The aim is to identify, among 14 crystals of space group P4/mmm, one with a transverse speed of sound of 2.592 km/s within 0.080 km/s. The candidates are calculated one after the other with PBEsol in VASP. The table below lists the volume per atom of the candidates, as obtained in earlier calculations.

```
candidate  volume per atom (Å³)
FePd3                      13.9
ZrTiPb2O6                  13.1
TiTaSi2                    16.3
GeSnS2                     21.5
Al3Co2Ir                   12.0
SrMgO2                     13.9
InAuPd2                    16.2
NaLaSi2O6                   9.5
CsMg4As2P                  25.7
VAg3                       15.9
Sr2HfTiO6                  12.8
K2IBr                      39.5
Cu5Ag                      12.3
LiInPt2                    15.3
```

Earlier results for crystals of space group P4/mmm show that those with a larger volume per atom mostly have a lower transverse speed of sound. This is used to guide the choice of candidates.

For the first candidate, LiInPt2, the calculation gives 2.141 km/s.

A crystal with a smaller volume per atom is needed because the last value is too low. The choice falls on Al3Co2Ir (volume per atom 12.0 Å³), which gives 3.667 km/s.

A crystal with a larger volume per atom is needed because the last value is too high. The choice falls on FePd3 (volume per atom 13.9 Å³), which gives 2.633 km/s.

Since this value lies within the tolerance, the crystal is identified as the one that was sought, three runs having been made in all.